The aim is to determine the pressure at which the mean nearest-neighbour distance of ZrTi4N5 (Immm) reaches 2.097 Å to within 0.001 Å. The question is addressed through calculations with AM05 in SIESTA. Runs were possible at 0, 1.5, 3 and 6 GPa only, and the discussion below is confined to these settings.

Beginning at 0 GPa, the first run returns 2.110 Å. At 1.5 GPa, the calculation gives 2.107 Å. This setting was selected because the preceding value was too high and because pressure usually brings the atoms closer together.

From the last two runs, a linear estimate gives about 6.5 GPa. Of the available settings, 6 GPa lies closest, and it yields 2.097 Å. As this value is within the tolerance of the target, the search is concluded, having required three runs in total.

The table that follows records each run in turn, from the first to the last.

```
pressure (GPa)  mean nearest-neighbour distance (Å)
0                                             2.110
1.5                                           2.107
6                                             2.097
```